Which of 15 crystals of three elements has a minimum direct gap of 0.42 eV, within 0.10 eV? The minimum direct gap is calculated for one candidate at a time with PBE+U in VASP 6.6.1. With PBE, the crystal structures had been relaxed prior to the calculations reported here.

The following table lists the known mean atomic mass of every candidate.

```
candidate  structure  mean atomic mass (u)
TiSn3O8         Immm                 44.33
Ti2N2O        Cmc2_1                 27.95
MnSiN2        Pna2_1                 27.76
W3MoO12           P4                 52.47
YGaO3            R3c                 41.33
MgZnO2        Pmn2_1                 30.42
ZnSiO3          C2/m                 28.29
CaTiO3        I4/mcm                 27.19
Si2SnO6           C2                 30.10
ZnWO3           C2/m                 59.44
GeSn3O8         Pmmm                 46.40
ZnSnO3          C2/m                 46.42
YCrO3           R-3c                 37.78
Ti3GeO8         Pmmm                 28.69
Ta3VO10         Pmm2                 53.84
```

Among crystals of three elements, a higher mean atomic mass has mostly gone with a smaller minimum direct gap in earlier results, and the search uses this as a guide. The first candidate is W3MoO12, with a minimum direct gap of 0.70 eV. With the value above the target, Ta3VO10 is tried next for its higher mean atomic mass of 53.84 u. The result is 1.73 eV. Contrary to the rule of thumb, the result for Ta3VO10 is further from the target. The mean atomic mass alone does not settle the matter, and the search proceeds. Since the result is too high, the next candidate has a higher mean atomic mass. ZnWO3, with 59.44 u, gives 0.36 eV. The target of 0.42 eV is met within the tolerance by this crystal, and no further candidates are needed.